Searching among crystals of four elements for a target bulk modulus

To find the crystal among 12 crystals of four elements whose bulk modulus is 70.25 GPa, within 6.00 GPa, the candidates were calculated one by one with VASP 6.6.1 at the optPBE-vdW level.

Earlier calculations provide the formation energy of all the candidates, and these values are collected in the following table.

```
candidate	formation energy (eV/atom)
SiBPN4 (R3)	-0.866
Zn2GaPN4 (I-4)	-0.496
ZnAlSbSe (R3m)	-0.460
KLiTa2O6 (Fm-3m)	-2.842
Zn2AlAuTe4 (I-42m)	-0.382
Sn4TeSeS6 (R3m)	-0.414
Sc2InCu3O6 (C2/m)	-2.142
ZnAlPSe (R3m)	-0.713
TaNbBi2O8 (P2)	-2.398
ZnAlSeN (R3m)	-0.648
Mg2GeSnO6 (R3)	-2.308
Al2Si2TeS (P2/m)	-0.504
```

Since earlier results for crystals of four elements show that a higher formation energy generally comes with a lower bulk modulus, this was used as a guide in the search.

Starting with Al2Si2TeS, the bulk modulus comes out as 31.43 GPa. The result is too low, which points to a lower formation energy. The next candidate is therefore ZnAlPSe, with a formation energy of -0.713 eV/atom, and it gives 67.76 GPa. Since this result lies within the tolerance, this crystal is the one being looked for, and the search was complete after two runs.